Finding the share of Ba replaced by Sr that gives Ba3Si6N2O12 (P-3) a chosen lattice parameter c

My aim was to find the share of Ba replaced by Sr for which the lattice parameter c of Ba3Si6N2O12 (P-3) comes to 6.2371 Å with an accuracy of 0.0060 Å. I did this with r2SCAN in VASP. Only 0, 33.3, 66.7 and 100 % could be used as settings in my runs.

The first calculation was at 33.3 %, and the result was 6.3606 Å. With the value too high and only one point so far, I needed a second run to see the trend. At 100 % I got 6.2217 Å. One of the runs at 33.3 % and 100 % was above the target and the other below, so I chose 66.7 % between them and got 6.2367 Å. The result is within the tolerance, which ended the search after three runs.